Problem: from 10 crystals of 5 elements, find a crystal with a density of 5.043 g/cm³ (tolerance 0.100 g/cm³). The density is computed with MACE-MPA-0+D3(BJ) in MACE for one candidate at a time.

For all candidates the mean atomic mass is known in advance:

```
candidate              mean atomic mass (u)
Ba2Sr2ZrHf3O12 (P4mm)                  63.4
SrZrTiPbO6 (Pmm2)                      53.0
BaLiTiNbO6 (F-43m)                     38.1
Bi3Sb3Te6SeS2 (Cm)                    126.7
YAl2CNO (R-3m)                         30.8
MgZn2GaInO6 (Pm)                       39.6
ZrHf2TiBr4N4 (Fmm2)                    72.6
Hf4SiGeSn2O16 (P-4m2)                  54.5
Ba2Ca2BiPS (I4mm)                      89.5
Rb2CdSeSO6 (R-3m)                      44.6
```

The choice is guided by a trend seen in earlier results for crystals of 5 elements: where the mean atomic mass is higher, the density is mostly higher. We start with Hf4SiGeSn2O16, which gives 7.352 g/cm³. This is too high, so a crystal with a lower mean atomic mass is taken next: YAl2CNO, with 30.8 u. It gives 4.232 g/cm³. Linear estimate from the last two results: the target should lie at a mean atomic mass near 37.0 u. The closest remaining candidate is BaLiTiNbO6, with 38.1 u. Its result is 4.983 g/cm³. The search ends with BaLiTiNbO6, which gives 4.983 g/cm³, close enough to 5.043 g/cm³. This took three runs.